### Finding the thickness of a film with (110) faces at which CdO (zinc blende) reaches a chosen mean nearest-neighbour distance

The aim here is to find the thickness of a film with (110) faces at which the mean nearest-neighbour distance of CdO (zinc blende) reaches 2.114 Å, within 0.003 Å. This is done with calculations using PBEsol in VASP 6.6.1. It should be kept in mind that runs are possible only at 3.6, 5.4, 7.2 and 9 Å.

Starting at 9 Å, the calculated value is 2.145 Å. Since the first result was too high and it came from the setting at the very end of the range, the search had to move in the only direction left. This led to 5.4 Å, which gave 2.114 Å. This is within the tolerance of the target, so the search ends here.